A search was made for the pressure that brought the lattice parameter a of GeBi2Te2S2 (I-4m2) to 5.6981 Å, within 0.0100 Å, using calculations with r2SCAN+rVV10 in the unnamed code. No settings other than 0, 2, 4, 6 and 8 GPa could be used for the runs.

The initial setting was 4 GPa, for which 5.7477 Å was obtained. The current value was too high, and because pressure usually shortens the lattice parameters, the search turned to the side this implied. At 6 GPa the result was 5.6982 Å. This met the target of 5.6981 Å within the tolerance, and no further runs were made.